At which pressure does the volume per atom of BaO (rock salt) come to 20.775 Å³, within 0.050 Å³? We run PET-MAD-S 1.6+D3(BJ) calculations in UPET to find out. We restrict the search to 0, 1, 2 and 4 GPa, since the setup allows runs at these settings only.

At 2 GPa, the first calculation yields 20.496 Å³.

The result so far is too low. Since pressure lowers the volume per atom, the search moves to 1 GPa, which gives 20.750 Å³.

That meets the tolerance, and the search for 20.775 Å³ ends here.